# Search among crystals of space group Fm-3m for a target formation energy

Target: formation energy of -2.5716 eV/atom (tolerance 0.0300 eV/atom). Candidates: 9 crystals of space group Fm-3m. Method: LAK, VASP 6.6.1, one candidate per run.

The candidates and their known mean atomic mass:

| candidate | mean atomic mass (u) |
|---|---|
| Ca2ZrPbO6 | 47 |
| Ca2TiSnO6 | 34 |
| Ba2NaReO6 | 58 |
| Sr2TiSnO6 | 44 |
| Ta3Nb | 159 |
| Ba2TiSnO6 | 54 |
| BaSrTi2O6 | 42 |
| K2WSnO6 | 48 |
| Sr2SnPbO6 | 60 |

Among crystals of space group Fm-3m, a higher mean atomic mass has mostly gone with a higher formation energy in earlier results, and the search uses this.

First calculated: Ba2TiSnO6, with a formation energy of -3.0114 eV/atom. The value is too low. Sr2SnPbO6, whose mean atomic mass is higher at 60 u, is calculated next and gives -2.2067 eV/atom. Too high. Next candidate with a lower mean atomic mass: Ba2NaReO6 (58 u), result -2.5691 eV/atom. Search complete: this crystal meets -2.5716 eV/atom.